Calculations with r2SCAN in VASP are used to find at which biaxial strain in the (0001) plane the volume per atom of Si11Sn (P3m1) comes to 20.517 Å³, within 0.050 Å³. The choice of setting is limited to -2.25, -1.5, -0.75 and 0 %.

First run: 0 %, giving 21.159 Å³.

The current result is too high. It is known that stretching a crystal usually gives it more volume. This points to -1.5 %, which gives 20.633 Å³.

That moved toward the target but fell short. At -2.25 %, further on, the result is 20.378 Å³.

-2.25 % and -1.5 % are neighbours, and the target of 20.517 Å³ falls between their results. Neither is within the tolerance. No setting meets the target. The nearest result is 20.633 Å³, from -1.5 %. Linear interpolation puts the target at about -1.84 %.